**Among films that contain iron, a crystal with the wanted density of states near the Fermi level**

Out of 8 films that contain iron, we want the one with a density of states near the Fermi level of 1.05 states/eV per atom within 0.02 states/eV per atom. The density of states near the Fermi level comes from PBE calculations in GPAW, done candidate by candidate. For each candidate, the mean nearest-neighbour distance is known from earlier calculations and is given in the following table.

```
candidate        crystal structure                     film  mean nearest-neighbour distance (Å)
FeCoNi2B2(110)                Fmm2                    5.4 Å                                2.032
FeSi(10-10)                      –   7 Å, Si at the surface                                2.334
Fe2CuAuBi2(001)                  –   8 Å, Bi at the surface                                2.703
FeRu(110)                CsCl type                   10.5 Å                                2.527
Fe2Ni3(111)                      –  10 Å, Fe at the surface                                2.488
Fe3Si(110)                   Fm-3m                    4.0 Å                                2.414
Fe2CoNi(110)                P4/mmm                    4.1 Å                                2.385
Fe2SiGe(001)                  P2_1                    9.2 Å                                2.332
```

For films that contain iron, earlier results show a density of states near the Fermi level that is mostly higher where the mean nearest-neighbour distance is larger. We let this guide which candidate to try.

The first candidate is Fe2CoNi(110). Its density of states near the Fermi level comes out as 0.72 states/eV per atom. Since we fell short, we look for a larger mean nearest-neighbour distance. Fe2CuAuBi2(001), at 2.703 Å, gives 1.04 states/eV per atom. This is within the tolerance, so the search ends with this crystal after two runs.